At which strain along [0001] under uniaxial stress does the c-axis Drude plasma energy of Be (hcp) reach 5.05 eV, within 0.04 eV? We answer this with r2SCAN calculations in the unnamed plane-wave code. Only the settings -2.4, -1.2, 0, +1.2 and +2.4 % can be used.

The search begins at 0 %, which gives 4.89 eV. The result falls short of the target. With one point the direction is unknown, so we try +1.2 %, which gives 4.75 eV.

A linear estimate from the last two runs puts the target near -1.4 %. We run at -1.2 %, the closest setting, and get 5.04 eV. The result meets the target of 5.05 eV within the tolerance. The search ends after three runs.